A search among crystals with the half-Heusler structure for a prescribed density

Which of 14 crystals with the half-Heusler structure has a density of 4.76 g/cm³, within 0.30 g/cm³? The candidates are calculated one by one with PET-MAD-S 1.6+D3(BJ) in UPET. The following table gives the mean atomic mass of every candidate, which is known in advance.

\begin{tabular}{lr}
\hline
candidate & mean atomic mass (u) \\
\hline
HfPdSn & 134.5 \\
YNiSb & 89.8 \\
TaRuAs & 119.0 \\
TaRuBi & 163.7 \\
LiHgP & 79.5 \\
ZrPtSi & 104.8 \\
HfNF & 70.5 \\
YPtBi & 164.3 \\
TiNF & 27.0 \\
HfPtGe & 148.7 \\
HfPtSi & 133.9 \\
LiZnAs & 49.1 \\
TiPtSi & 90.3 \\
TiPtGe & 105.2 \\
\hline
\end{tabular}

The choice is guided by earlier results for crystals with the half-Heusler structure, in which those with a higher mean atomic mass mostly also have a higher density. A first calculation for YPtBi yields 11.09 g/cm³. This is too high, so a crystal with a lower mean atomic mass is taken next: HfNF, whose mean atomic mass is 70.5 u. It gives 10.44 g/cm³. Since the value is too high, a candidate with a lower mean atomic mass follows, namely TiNF with 27.0 u. The calculation gives 4.62 g/cm³. This identifies the crystal sought, after three runs.